**Search over thickness of a film with (110) faces for a prescribed density of states near the Fermi level of YRuBi (half-Heusler)**

We sought the thickness of a film with (110) faces at which the density of states near the Fermi level of YRuBi (half-Heusler) reaches 1.078 states/eV per atom, within 0.010 states/eV per atom, using PBE calculations in GPAW. Runs are available at 4.7, 7.1, 9.4 and 11.8 Å and at no other settings.

We began at 4.7 Å, which yields 0.914 states/eV per atom.

An undershoot at the very first run, which used the outermost setting, leaves a single direction open. Moving one step in that direction, to 9.4 Å, gives 1.074 states/eV per atom. This lies within the tolerance, and the search ends here.